This entry seeks the shear strain between [001] and [110] at which SnS2 (Fd-3m) has a band gap of 2.404 eV. A deviation of 0.010 eV is accepted. The runs use HISS in the unnamed code. Before these calculations, all structures were relaxed with r2SCAN. Each run must use one of the settings 0, +1.8, +3.6 and +5.4 %.

The search starts at +3.6 %. The value there is 2.275 eV. This is too low. One run does not show which way to go. A second run at +1.8 % gives 2.348 eV. The last two runs define a straight line. It meets the target at about +0.4 %. At 0 %, the nearest setting, the value is 2.399 eV. This is close enough to the target. No further runs are needed.

Table of runs, in order of calculation:

| strain (%) | band gap (eV) |
|---|---|
| 3.6 | 2.275 |
| 1.8 | 2.348 |
| 0 | 2.399 |